Our aim is a crystal with a bulk modulus of 228 GPa, within 4 GPa, among 10 crystals that contain silicon. We calculate candidates one after the other with PBEsol in the unnamed plane-wave code.

The table shows the volume per atom of every candidate, taken from earlier calculations.

```
candidate  structure  volume per atom (Å³)
CaSi2       I4_1/amd                  20.0
NiSi            Pmmn                  11.3
ZrSiS         P4/nmm                  16.6
HfSiO4      I4_1/amd                  10.8
CoSi2       fluorite                  12.5
ZrSi2           Cmcm                  16.3
Cu3Si       P6_3/mmc                  11.6
Hf2Si         I4/mcm                  18.2
Ta2Si         I4/mcm                  15.8
ZrSiO         P4/nmm                  13.0
```

The choice follows a trend from earlier results for crystals that contain silicon: where the volume per atom is larger, the bulk modulus is mostly lower. For Cu3Si, the first candidate, we get 168 GPa. The result is too low, so we move to a crystal with a smaller volume per atom: HfSiO4, with 10.8 Å³. It gives 227 GPa. This crystal meets the criterion, and the search closes.